At which strain along [11-20] under uniaxial stress does the minimum direct gap of YHSe (P-6m2) come to 1.771 eV, within 0.008 eV? This is determined by calculations with revPBE in FLEUR. Prior to these calculations, all structures had been relaxed with PBEsol. The search is confined to 0, +0.8, +1.6 and +2.4 %, since runs are possible at these settings only.

At 0 %, the first calculation yields 1.938 eV. Setting +0.8 % was chosen next. The first run, at the end of the available range, had given a value above the target, which leaves only settings on one side. The run with +0.8 % gives 1.880 eV. A straight line through the last two runs reaches the target at about +2.30 %. The nearest available setting, +2.4 %, gives 1.768 eV. That meets the target of 1.771 eV within the set tolerance, so no further runs are needed.